At what biaxial strain in the (100) plane is the band gap of CuBSe2 (I-42d) 2.464 eV, to within 0.020 eV? We find out with HISS+SOC calculations in the unnamed code. Runs are possible only at -4.5, -3, -1.5 and 0 %.

A run at -4.5 % opens the search with 2.331 eV. The opening run takes an extreme setting. Its value comes out too low, so only the settings on one side stay in play. Next is -3 %, which gives 2.466 eV. This meets the target of 2.464 eV within the tolerance, and the search stops.